Using TM in VASP, we compute the band gap of 10 crystals of four elements one by one until a candidate reaches 1.45 eV within 0.10 eV.

The following table collects the mean nearest-neighbour distance of each candidate as obtained in earlier calculations.

| candidate | structure | mean nearest-neighbour distance (Å) |
|---|---|---|
| Cd5HgTe4Se2 | P3m1 | 2.74 |
| Zn2GaCuS4 | I-42m | 2.30 |
| Ba2ZrPbO6 | Fm-3m | 2.28 |
| AlIn3As3N | P3m1 | 2.40 |
| SrMnSeO6 | P312 | 1.90 |
| SiSnPb2Sb4 | I-4 | 2.88 |
| ZrHf3CN3 | Amm2 | 2.26 |
| La2MgTiO6 | R-3 | 2.06 |
| In2Cu2SnSb | P-4m2 | 2.73 |
| Zn2CdCo6Si3 | Cmmm | 2.38 |

The choice of candidates follows a trend seen in earlier results for crystals of four elements. In these, a larger mean nearest-neighbour distance usually comes with a smaller band gap.

The first candidate is Ba2ZrPbO6, whose band gap comes out at 2.48 eV.

The result lies above the target, which points to AlIn3As3N with its larger mean nearest-neighbour distance of 2.40 Å. It yields 0.00 eV.

A linear estimate from the last two results places the target near a mean nearest-neighbour distance of 2.33 Å. The nearest remaining candidate, Zn2GaCuS4 with 2.30 Å, yields 1.48 eV.

The crystal thus meets the target of 1.45 eV, and no further candidate is needed.